**Tuning the volume per atom of MgZn2CdS4 (P3m1) by biaxial strain in the (0001) plane**

At which biaxial strain in the (0001) plane does the volume per atom of MgZn2CdS4 (P3m1) reach 21.18 Å³, within 0.05 Å³? Calculations with PBEsol in the unnamed code answer this. Runs are available only at -2, -1, 0, +1 and +2 %.

The search starts at -1 %, which gives 21.09 Å³.

So far the value was too low. The next setting, 0 %, lies on the side indicated by the fact that stretching a crystal usually gives it more volume. Its result was 21.35 Å³.

No available setting meets the target of 21.18 Å³. The results for the neighbouring settings -1 % and 0 % bracket it, but both lie outside the tolerance. -1 % comes closest, at 21.09 Å³. A straight line between the two results crosses the target near -0.7 %.